This entry searches 8 films that contain tellurium for one with an ionisation energy of 5.871 eV, within 0.030 eV. Each candidate is calculated in turn with PBEsol+D3 in GPAW 26.7.0. The crystal structures were relaxed with r2SCAN before these calculations. Here are the candidates together with their band gap, as found in earlier calculations.

```
candidate	crystal structure	film	band gap (eV)
Mg5Te3Se2(100)	C2/m	9.2 Å	1.56
ZnHgTeS(11-20)	P3m1	8.6 Å	1.21
Cs2TeCl6(111)	Fm-3m	18.1 Å	2.67
MgCd2Te2Se(11-20)	P3m1	4.5 Å	2.48
ZnHgTeSe(11-20)	R3m	8.6 Å	1.13
MgTe(10-10)	wurtzite	4.0 Å	2.91
HgZnTe2(11-20)	R3m	11.1 Å	0.89
BeCd4Te3Se2(010)	Cm	8.7 Å	1.62
```

The choice here is guided by earlier results for films that contain tellurium, where a larger band gap has mostly come with a higher ionisation energy.

1. The first candidate is BeCd4Te3Se2(010), and its ionisation energy comes out as 5.549 eV.
2. To bring the value up, a crystal with a larger band gap is needed. MgCd2Te2Se(11-20), with a band gap of 2.48 eV, gives 5.705 eV.
3. The value falls short, so the search turns to MgTe(10-10), whose band gap is larger at 2.91 eV. Its result is 5.872 eV.

So this is the crystal in question, and the search stops after three runs.